Target surface energy among films with (111) faces

One candidate at a time, PBEsol calculations in GPAW give the surface energy of 14 films with (111) faces, until one reaches 0.993 J/m² within 0.100 J/m². Earlier calculations provide the mean nearest-neighbour distances below for the candidates.

```json
[
  {"candidate": "LaPd3(111)", "crystal structure": "Cu3Au type", "film": "4.8 Å", "mean nearest-neighbour distance (Å)": 2.80},
  {"candidate": "Rb2SnCl6(111)", "crystal structure": "Fm-3m", "film": "11.7 Å", "mean nearest-neighbour distance (Å)": 2.67},
  {"candidate": "Li2Se(111)", "crystal structure": "antifluorite", "film": "17.2 Å", "mean nearest-neighbour distance (Å)": 2.57},
  {"candidate": "Rb2SbCl6(111)", "crystal structure": "Fm-3m", "film": "5.8 Å", "mean nearest-neighbour distance (Å)": 2.70},
  {"candidate": "Li2S(111)", "crystal structure": "antifluorite", "film": "13.1 Å", "mean nearest-neighbour distance (Å)": 2.45},
  {"candidate": "NiAu3(111)", "crystal structure": "Cu3Au type", "film": "6.9 Å", "mean nearest-neighbour distance (Å)": 2.74},
  {"candidate": "NiSi2(111)", "crystal structure": "fluorite", "film": "15.6 Å", "mean nearest-neighbour distance (Å)": 2.32},
  {"candidate": "Ag(111)", "crystal structure": "fcc", "film": "4.7 Å", "mean nearest-neighbour distance (Å)": 2.86},
  {"candidate": "Co(111)", "crystal structure": "fcc", "film": "6.0 Å", "mean nearest-neighbour distance (Å)": 2.43},
  {"candidate": "W(111)", "crystal structure": "Pm-3n", "film": "4.0 Å", "mean nearest-neighbour distance (Å)": 2.56},
  {"candidate": "Cs2SnI6(111)", "crystal structure": "Fm-3m", "film": "13.3 Å", "mean nearest-neighbour distance (Å)": 3.11},
  {"candidate": "Co3Mo(111)", "crystal structure": "Cu3Au type", "film": "8.2 Å", "mean nearest-neighbour distance (Å)": 2.41},
  {"candidate": "Fe(111)", "crystal structure": "bcc", "film": "6.4 Å", "mean nearest-neighbour distance (Å)": 2.36},
  {"candidate": "Al3Rh(111)", "crystal structure": "Cu3Au type", "film": "6.7 Å", "mean nearest-neighbour distance (Å)": 2.66}
]
```

Among films with (111) faces, a larger mean nearest-neighbour distance has mostly gone with a lower surface energy in earlier results. The search uses this as a guide.

The surface energy of NiAu3(111), the first candidate, comes out as 1.143 J/m².

To lower the result, LaPd3(111) is chosen for its larger mean nearest-neighbour distance of 2.80 Å. It gives 1.232 J/m².

The rule of thumb fails for LaPd3(111), whose result moved away from the target. So the mean nearest-neighbour distance alone does not determine the outcome. The search continues. Since the value exceeds the target, Ag(111) follows, with a larger mean nearest-neighbour distance (2.86 Å) and a result of 1.002 J/m².

With the target of 0.993 J/m² met within tolerance, this crystal ends the search. In total, three runs were made.